Among 11 crystals of space group Amm2 that contain arsenic, one with a density of 2.64 g/cm³, within 0.20 g/cm³, is sought. Each candidate gets its own PBEsol calculation in VASP.

Known mean atomic mass of each candidate:

| candidate | mean atomic mass (u) |
|---|---|
| AlGaIn2SbAs3 | 84.1 |
| AlGa3BiAs3 | 83.7 |
| Ga4As3P | 66.8 |
| In3BSb2As2 | 93.6 |
| Sr2Au2BiAs | 142.2 |
| Mg10TlAs | 43.5 |
| K4Ag2BiAs | 82.0 |
| Mg10ZnAs | 31.9 |
| ZnCu5BiAsP2 | 72.9 |
| Al2GaInAs3P | 61.8 |
| Ga4AsPN2 | 51.6 |

In crystals of space group Amm2 that contain arsenic, mean atomic mass is a useful guide, since earlier results mostly pair a higher mean atomic mass with a higher density.

Starting with Al2GaInAs3P: 4.38 g/cm³. That is too high, so the next candidate should have a lower mean atomic mass: Mg10ZnAs, with 31.9 u, which gives 2.54 g/cm³. Close enough to 2.64 g/cm³, so this crystal is the one looked for.